**Screening crystals that contain nitrogen for a target Young's modulus**

This section searches 11 crystals that contain nitrogen for a Young's modulus of 306.60 GPa, with a tolerance of 10.00 GPa. The Young's modulus is calculated for each candidate in turn, with SevenNet-l3i5 in SevenNet.

The following values of volume per atom come from earlier calculations on the candidates.

```
candidate,volume per atom (Å³)
Ta2NbN3 (P-6),11.72
GaInAsN (Pm),19.18
Ti3InN4 (Pm-3m),10.51
ZrHf3N2 (Amm2),15.76
HfTiN (Pmn2_1),13.92
Ta3VCN3 (P3m1),10.55
Mg4N (Pm-3m),16.58
YAl3N4 (Cmmm),10.01
In5BN6 (Cm),13.95
BaSrNF (R3m),21.53
Ti3CrC2N2 (Cmmm),9.61
```

Earlier results for crystals that contain nitrogen show that those with a larger volume per atom mostly have a lower Young's modulus. This guides the choice of the next candidate.

1. For the first candidate, ZrHf3N2, the result is 155.21 GPa.
2. The result is below the target. The next candidate, Ti3InN4, has a smaller volume per atom of 10.51 Å³ and gives 307.01 GPa.

Since the value is within the tolerance, this crystal is the answer, and no further crystals need to be checked.